For GaAgO2 (P6_3/mmc), the question was at which biaxial strain in the (0001) plane its volume per atom would equal 11.616 Å³, within 0.030 Å³. It was answered with PET-MAD-S 1.6+D3(BJ) calculations run in UPET. The settings open to the runs were limited to -3.6, -2.4, -1.2 and 0 %.

At 0 %, the first result was 11.840 Å³. The last value was too high. The next setting, −1.2 %, was taken from the side indicated by the fact that stretching a crystal usually gives it more volume, and the run gave 11.607 Å³. That value was close enough to 11.616 Å³, and the search stopped there, having taken two runs.